Calculations with PET-OMat-S, run in UPET, are used to find the pressure that gives BaHgPbSe3 (P-6) a density of 7.5 g/cm³ within 0.1 g/cm³. Runs may be made at 0, 2, 4 and 8 GPa. No other settings are possible.

The first run, at 0 GPa, gives 5.1 g/cm³. It is known that pressure raises the density. With the current value too low, this points to 4 GPa as the next setting, which gives 7.0 g/cm³. The direction was correct but the distance insufficient, so 8 GPa is tried next. It yields 7.5 g/cm³. The target is 7.5 g/cm³, and this result falls within the tolerance. The search ends after three runs.